**Searching among films that contain lanthanum for a target ionisation energy**

We search among 11 films that contain lanthanum for a crystal with an ionisation energy of 7.037 eV, within 0.100 eV. We calculate the ionisation energy for one candidate at a time with PBEsol in VASP 6.6.1. The geometries stem from an earlier relaxation at the PBE level.

For each candidate, the band gap is known from earlier calculations, as the following table shows.

```json
[
  {"candidate": "LaAsO3(001)", "crystal structure": "P2_1/m", "film": "18.2 Å", "band gap (eV)": 2.62},
  {"candidate": "La4Se3N2(100)", "crystal structure": "Pnnm", "film": "14.4 Å", "band gap (eV)": 0.58},
  {"candidate": "LaVO4(100)", "crystal structure": "I4_1/amd", "film": "7.5 Å", "band gap (eV)": 3.09},
  {"candidate": "NaLaO2(110)", "crystal structure": "–", "film": "8 Å, La at the surface", "band gap (eV)": 1.77},
  {"candidate": "LaAl2BiO6(100)", "crystal structure": "I-42m", "film": "10.7 Å", "band gap (eV)": 2.52},
  {"candidate": "LaLuO3(11-20)", "crystal structure": "P3m1", "film": "7.5 Å", "band gap (eV)": 2.89},
  {"candidate": "LaCl3(0001)", "crystal structure": "P6_3/m", "film": "8.8 Å", "band gap (eV)": 3.70},
  {"candidate": "Na5La3Lu2O10(110)", "crystal structure": "–", "film": "8 Å, Lu at the surface", "band gap (eV)": 2.10},
  {"candidate": "KLaTi2O6(100)", "crystal structure": "I-42m", "film": "11.1 Å", "band gap (eV)": 2.32},
  {"candidate": "Na2LaLuS4(010)", "crystal structure": "C2/m", "film": "10.1 Å", "band gap (eV)": 2.05},
  {"candidate": "LaYO3(11-20)", "crystal structure": "P3m1", "film": "7.6 Å", "band gap (eV)": 2.91}
]
```

The choice follows a trend from earlier results: among films that contain lanthanum, a larger band gap mostly comes with a higher ionisation energy.

Our first calculation, for LaAsO3(001), gives 5.090 eV. This is too low, so we turn to a crystal with a larger band gap: LaCl3(0001), with a band gap of 3.70 eV, gives 7.201 eV. The result lies above the target, which points to LaVO4(100) with its smaller band gap of 3.09 eV. It yields 7.026 eV. With this result inside the tolerance, the search identifies this crystal and concludes after three runs.